### The biaxial strain in the (0001) plane at which Co6Cu (R-3m) reaches a target density

The aim is to find the biaxial strain in the (0001) plane at which the density of Co6Cu (R-3m) reaches 9.121 g/cm³, to within 0.030 g/cm³. The density is calculated with PBEsol in the unnamed plane-wave code. Calculations are available only at the following settings: -2, -1, 0, +1 and +2 %.

The first run, at 0 %, gives 9.393 g/cm³.

The next run uses +2 % and gives 9.130 g/cm³. This choice follows from the value so far being too high, since stretching a crystal usually lowers its density. That is close enough to 9.121 g/cm³, and no further runs are made. In total two runs were needed.